At which biaxial strain in the (0001) plane does the band gap of GaInCu2O4 (P-3m1) reach 0.258 eV, within 0.006 eV? Calculations with PBE in FLEUR MaX-R8.1 answer this. The available settings are limited to -2.4, -1.2, 0, +1.2 and +2.4 %.

A first run at -2.4 % yields 0.376 eV.
Run one, at the limit of the range, gave too high a value, which leaves the settings on one side. Of these, -1.2 % is next and yields 0.360 eV.
The step moved toward the target but fell short. At 0 % the result is 0.335 eV.
By a straight line through the last two runs, the target lies near +3.7 %. At +2.4 %, the nearest available setting, the result is 0.258 eV.
This meets the target within the tolerance. The search ends after four runs.